For GeSn (zinc blende), we search for the thickness of a hydrogen-capped film with (110) faces that gives a band gap of 1.497 eV, within 0.050 eV. Each run uses PBEsol in VASP. Only 4.3, 6.5, 8.6 and 10.8 Å are available as settings for the runs.

At 6.5 Å, the first calculation yields 0.905 eV. This is too low, and one run does not show which way to go, so we try 8.6 Å next. It gives 0.670 eV. We move away from the target, so the next run goes the other way, to 4.3 Å, and yields 1.478 eV. This meets the target of 1.497 eV within the tolerance, which ends the search after three runs.